## Screening of crystals of two elements for a target transverse speed of sound

A search is made among 15 crystals of two elements for a transverse speed of sound of 5.904 km/s, within 0.200 km/s. One candidate at a time is calculated, with PBE+rVV10L in VASP.

The candidates, with their known mean atomic mass:

| candidate | mean atomic mass (u) |
|---|---|
| GaAs (zinc blende) | 72 |
| TiN (rock salt) | 31 |
| GaP (zinc blende) | 50 |
| CdS (wurtzite) | 72 |
| GaN (zinc blende) | 42 |
| InAs (zinc blende) | 95 |
| CdSe (wurtzite) | 96 |
| SnSb (rock salt) | 120 |
| InSb (zinc blende) | 118 |
| ScN (rock salt) | 29 |
| InN (rock salt) | 64 |
| CdTe (wurtzite) | 120 |
| InAs (rock salt) | 95 |
| AlN (rock salt) | 20 |
| GaSb (zinc blende) | 96 |

The choice was guided by earlier results for crystals of two elements: where the mean atomic mass is higher, the transverse speed of sound is mostly lower. For CdSe, taken first, the transverse speed of sound is 1.581 km/s. The result is too low, so a crystal with a lower mean atomic mass is taken next: AlN, with 20 u. It gives 7.351 km/s. The last two results, joined by a straight line, point to a mean atomic mass of about 39 u. Nearest among those left is GaN (42 u), which gives 4.151 km/s. To bring the result up, ScN is calculated next, with a lower mean atomic mass of 29 u. It gives 6.108 km/s. A straight line through the last two results puts the target at a mean atomic mass of about 30 u. Of those left, TiN comes nearest (31 u) and gives 5.946 km/s. The crystal sought has been found.